At what strain along [001] under uniaxial stress does CsPbBrCl2 (P4/mmm) reach a volume per atom of 37.69 Å³, to within 0.04 Å³? To find out, we run PBEsol calculations in GPAW at several settings. Calculations are possible at 0, +0.75, +1.5 and +2.25 %, and at no other settings.

At 0 %, the first calculation comes out at 37.12 Å³. So far the value is too low, and stretching a crystal usually gives it more volume. That points to +1.5 % as the next setting, and it gives 37.56 Å³.

From the last two runs, a linear estimate lands at about +1.94 %. The closest setting we have is +2.25 %. There the value is 37.78 Å³. No available setting meets the target. Neighbouring settings +1.5 % and +2.25 % bracket 37.69 Å³, yet both results fall outside the tolerance. Of the two, +2.25 % comes closest at 37.78 Å³, and linear interpolation puts the target near +1.94 %.

Here is the full list of runs described above, from first to last.

| strain (%) | volume per atom (Å³) |
|---|---|
| 0 | 37.12 |
| 1.5 | 37.56 |
| 2.25 | 37.78 |